A search over the biaxial strain in its plane for a target band gap of ZnH2O2 (single layer)

The question is this. At which biaxial strain in its plane does the band gap of ZnH2O2 (single layer) reach 2.34 eV, within 0.01 eV? Calculations with PBEsol in GPAW will answer it. Only the settings 0, +0.5, +1 and +2 % can be computed. Values between them are not available.

The first run, at 0 %, gives 2.24 eV.

The value from the first run is too low. That run used the outermost setting, so nothing lies further in that direction. We therefore turn to +0.5 %, and obtain 2.27 eV.

A linear estimate from the last two results points to about +1.67 %. We take the closest setting, +2 %, and obtain 2.34 eV.

This lies within the tolerance of the target, so the search ends.